AlIn6Sb3As4 (R3m): locating a target strain normal to the plane as a function of biaxial strain in the (0001) plane

The biaxial strain in the (0001) plane at which the strain normal to the plane of AlIn6Sb3As4 (R3m) reaches 0.56 %, within 0.10 %, is determined from PET-OMat-S calculations performed with UPET 0.3.1. The accessible settings were limited to -2, -1, +1 and +2 %, and no intermediate values were considered.

The search is started at +1 %, where -0.56 % is obtained. Because a crystal that is stretched in a plane usually gets thinner across it and the current value was too low, -2 % was chosen for the next run, giving 1.20 %. Linear estimation based on the last two runs gives a setting of about -0.9 %. The run at -1 %, the closest available, results in 0.58 %. The tolerance is therefore satisfied, and the search was completed after three runs.